At which shear strain between [0001] and [11-20] does the band gap of Al4C3 (R-3m) come to 2.72 eV within 0.01 eV? This was determined from a series of PBEsol0 calculations performed with the unnamed code. Runs are available at 0, +1.8, +3.6 and +5.4 % and at no other settings.

The first run, at +1.8 %, gives 2.82 eV. This is too high, and since a single run does not indicate which direction to take, a second run was performed at +3.6 %. It gives 2.77 eV. The last two values, joined by a straight line, point to about +5.4 %. Since +5.4 % is the closest available setting, it was used next and gives 2.72 eV. As this falls within the tolerance, the search stops, having taken three runs in total.